We want to find the thickness of a film with (110) faces at which the minimum direct gap of InAs (zinc blende) comes to 0.57 eV, to within 0.05 eV, using LDA calculations in GPAW. The setup allows runs at 4.3, 6.4, 8.5 and 10.7 Å only, and nothing in between.

Our first calculation was done at 4.3 Å. It gives 1.50 eV.

The first run already used the setting at the end of the range, and its value came out too high. Only settings on one side remain, so the next run used 8.5 Å, which gave 0.79 eV.

The direction was right, but the step was too short. At 10.7 Å, further along, the result is 0.59 eV.

That result falls inside the tolerance, and the search ends after three runs.